# Finding the biaxial strain in the (0001) plane that gives SrGaSiH (P3m1) a wanted bulk modulus

At what biaxial strain in the (0001) plane does SrGaSiH (P3m1) have a bulk modulus of 58.97 GPa, to within 0.80 GPa? I find out with calculations in Quantum ESPRESSO, using PBEsol. For this question I am restricted to runs at -2, -1, 0, +1 and +2 %.

Beginning with 0 %, I get 55.52 GPa.

That is too low, and one run does not show which way to go, so I make a second run at −1 %. It gives 59.39 GPa.

This is within the tolerance, so I stop here.